### Al2NiAg (R3m): solving for the biaxial strain in the (0001) plane that yields a given strain normal to the plane

We want to find the biaxial strain in the (0001) plane at which Al2NiAg (R3m) has a strain normal to the plane of -2.018 %, give or take 0.200 %. The runs use PBE in Quantum ESPRESSO 7.5. Only the following settings are available for runs: -3, -1.5, +1.5 and +3 %.

To begin, we calculate at +1.5 %. The result is -1.041 %. Running +3 % next gives -2.084 %. This setting was chosen because the value was too high and a crystal that is stretched in a plane usually gets thinner across it.

That is close enough to -2.018 %, and the search ends after two runs. For exactly -2.018 %, interpolation between the runs gives a setting of roughly +2.91 %.